Among 10 crystals of three elements, one is sought whose density equals 8.7 g/cm³ to within 0.3 g/cm³. Calculations with PET-OMat-S in UPET are made for a single candidate at a time. The search is guided by the mean atomic mass, which is already known for all candidates:

<table>
<tr><th>candidate</th><th>mean atomic mass (u)</th></tr>
<tr><td>MnPtGe (P6_3/mmc)</td><td>108</td></tr>
<tr><td>YZrFe4 (F-43m)</td><td>67</td></tr>
<tr><td>W5MoN6 (P-6m2)</td><td>92</td></tr>
<tr><td>Ge2SnTe3 (P4/mmm)</td><td>108</td></tr>
<tr><td>Fe2Te3Se (Pm)</td><td>96</td></tr>
<tr><td>CoPdSi2 (P4mm)</td><td>55</td></tr>
<tr><td>Ga6AgAu (R-3m)</td><td>90</td></tr>
<tr><td>AlPtW6 (P-4m2)</td><td>166</td></tr>
<tr><td>CdSnF6 (R-3)</td><td>43</td></tr>
<tr><td>Al4CoNi3 (P4/mmm)</td><td>43</td></tr>
</table>

Previous results show a tendency, within crystals of three elements, for a higher mean atomic mass to go with a higher density. This informs the order in which candidates are examined. The search starts with W5MoN6, which gives 14.7 g/cm³. With the value above the target, a candidate with a lower mean atomic mass is needed, and CdSnF6 (43 u) gives 4.3 g/cm³. Linear estimate from the last two results: mean atomic mass about 64 u. Closest remaining candidate: YZrFe4, at 67 u. Result: 7.4 g/cm³. Drawing a straight line through the two latest results gives a mean atomic mass of about 77 u. Ga6AgAu, with 90 u, is the nearest of those remaining and gives 7.6 g/cm³. The search ends without a match. Judging by the results so far and the rule used to guide the search, the sought crystal should have a mean atomic mass between 90 u and 92 u, yet none of the untried candidates falls within that range. The closest result was that of Ga6AgAu, at 7.6 g/cm³.